Screening crystals that contain antimony for a target minimum direct gap

We search 10 crystals that contain antimony for a minimum direct gap of 1.20 eV, allowing 0.04 eV. The candidates are calculated one after another with PBE, using VASP.

From earlier calculations we know the mean nearest-neighbour distance of each candidate. These values are collected below.

```
candidate      structure  mean nearest-neighbour distance (Å)
BiSbAs2O10           P-1                                 1.80
GaSbTe3               Cc                                 2.71
Al4Sb3As            P3m1                                 2.61
Na2Pb6BiSbO12        R-3                                 2.20
Sr2YSbO6            I4/m                                 2.16
K5Sr2Sb3          I4/mmm                                 3.57
LiSbSe2               Cm                                 2.66
Li2BiSbO4           Pmma                                 2.14
Ca3SbN             Pm-3m                                 2.64
Al5SbAs3P            R3m                                 2.47
```

For crystals that contain antimony, earlier results show that mean nearest-neighbour distance and minimum direct gap mostly move in opposite directions: a larger mean nearest-neighbour distance usually means a smaller minimum direct gap. The choice follows from this.

1. The search starts with Ca3SbN, which gives 0.39 eV.
2. This is too low, so the next candidate should have a smaller mean nearest-neighbour distance: Na2Pb6BiSbO12, with 2.20 Å. It gives 1.22 eV.

The search is therefore complete after two runs, and this crystal is the answer.